We determine at what share of N replaced by C the distance to the site's neighbours of Sc3InN4 (I4/mmm) comes to 2.288 Å within a tolerance of 0.002 Å. The calculations are carried out with r2SCAN in VASP. The setup permits computations at 0, 6.25, 12.5 and 25 %, and no further settings are included in the series.

A first calculation at 12.5 % gives a value of 2.294 Å.

This value is too high, and since a single run does not show which way to go, a second run is made at 6.25 %. It gives 2.289 Å. With this value inside the tolerance, the search is complete after two runs.